Screening of crystals that contain yttrium for a specified formation energy

Using LDA in CP2K, we calculated the formation energy for one candidate at a time in order to find which of 16 crystals that contain yttrium reaches −1.069 eV/atom within 0.070 eV/atom. Values of volume per atom for each candidate, taken from earlier calculations, are listed below.

| candidate | volume per atom (Å³) |
|---|---|
| Y2AlGa3In2N8 (Pm) | 13.6 |
| YScGa2N4 (R-3m) | 10.8 |
| YAsO4 (I4_1/amd) | 12.6 |
| YIn7N8 (P4/mmm) | 12.6 |
| YScIn2N4 (P1) | 12.4 |
| NaYNi4Si2 (P-6m2) | 15.5 |
| YSc3GaN5 (R3m) | 11.1 |
| Y2Sc5GaN8 (C222) | 11.6 |
| YMg (CsCl type) | 25.9 |
| LaYTe6 (Amm2) | 30.0 |
| YAl (CsCl type) | 21.9 |
| Y6ScGaN8 (C2/m) | 13.0 |
| YAl2InN4 (P3m1) | 13.1 |
| YAlN2 (P4/mmm) | 11.7 |
| YSc2InN4 (R-3m) | 12.0 |
| CsYNi4As4 (C2/m) | 19.1 |

Among crystals that contain yttrium, earlier results show that a larger volume per atom generally goes with a higher formation energy. This trend guided the choice of candidates.

The search started with Y2AlGa3In2N8, yielding −0.912 eV/atom.

With the result above the target, the search moved to YScIn2N4, whose volume per atom is smaller at 12.4 Å³, and obtained −1.118 eV/atom.

As the value lies within the tolerance, this is the crystal sought, found after two runs.